A crystal is sought among 14 crystals that contain lead whose band gap lies within 0.100 eV of 1.391 eV. The candidates are calculated in turn with PBEsol, run in GPAW 26.7.0. Structural relaxation preceded the calculations and was done with r2SCAN. Known mean atomic masses of the candidates:

```
candidate           structure  mean atomic mass (u)
HgPb2TeSe2               Immm                   150
NaLaHfPbO6              F-43m                    64
SnPbO3       cubic perovskite                    75
CoWPb2O6                Fm-3m                    75
Si2GePbO8                P3m1                    39
PbZrO3       cubic perovskite                    69
NbFePb2O6              P4/mmm                    66
Ge2PbTe3                 Immm                   123
Mg5PbSe4S2                 Cm                    59
BePb2SeS2                P3m1                    94
PbSO3                  P2_1/m                    57
HgPbSeS                P4/mmm                   130
ZrTiSnPb3O9                Cm                    68
SiGe2Pb                 I-42d                    95
```

For crystals that contain lead, earlier results suggest that a higher mean atomic mass usually comes with a smaller band gap, so the choice follows that trend.

The search begins with HgPb2TeSe2, and the result is 0.000 eV. This is too low, so a crystal with a lower mean atomic mass is taken next: Ge2PbTe3, with 123 u. It gives 0.500 eV. The value is too low. Moving to a lower mean atomic mass, we calculate SiGe2Pb, whose mean atomic mass is 95 u, and obtain 0.000 eV. Against the rule of thumb, SiGe2Pb lies further from the target than the previous candidate. Factors other than the mean atomic mass also play a part. The search continues. A candidate with a lower mean atomic mass should bring the value up. The next one is PbSO3, whose mean atomic mass is 57 u, and it gives 3.111 eV. The result is above the target. The next candidate should have a higher mean atomic mass, and SnPbO3 (mean atomic mass 75 u) gives 1.356 eV. This crystal is the one sought, and the search ends.